# Volume per atom of Ta10Si3Ge3 (Fmm2) as a function of strain along [001] under uniaxial stress

This entry determines the strain along [001] under uniaxial stress at which Ta10Si3Ge3 (Fmm2) attains a volume per atom of 16.59 Å³, within a tolerance of 0.01 Å³. The calculations use PBE and were run in VASP 6.6.1. Calculations can be performed only at the following settings: 0, +1, +2 and +3 %.

The initial run is made at 0 %. It gives 16.44 Å³. The value obtained so far is too low. Since stretching a crystal usually gives it more volume, the next run is made at +1 %, which gives 16.51 Å³.

On a linear estimate from the preceding two runs, the target should be met near +2.1 %. The next run is at +2 %, the nearest setting available, and gives 16.59 Å³. The deviation from the target is within the tolerance, and the search ends here.